For LaYAl2O6 (I-42m), the strain along [001] under uniaxial stress giving a volume per atom of 10.392 Å³, to within 0.008 Å³, was sought through a series of calculations with PBEsol in Quantum ESPRESSO 7.5. Calculations could be carried out only at -4.5, -3, -1.5 and 0 %.

The run at 0 % came first and gave 10.447 Å³. The value so far was too high. Since stretching a crystal usually gives it more volume, the next run used −1.5 %, which gave 10.390 Å³. The result lay within the tolerance around the target of 10.392 Å³, so no further run was made.